### Biaxial strain in its plane as a control on the mean nearest-neighbour distance of Sb2S3 (single layer)

The aim is to find the biaxial strain in its plane at which Sb2S3 (single layer) attains a mean nearest-neighbour distance of 2.7207 Å, to within 0.0009 Å. Calculations with PBEsol+D3 in SIESTA provide the answer. We restrict the runs to -1, -0.5, 0, +0.5 and +1 %, and no intermediate settings are computed.

A first run at 0 % returns 2.7166 Å.

The current result is too low, and stretching a crystal usually moves its atoms apart. The next run therefore uses +0.5 % and yields 2.7209 Å. The value now falls within the tolerance, which ends the search after two runs.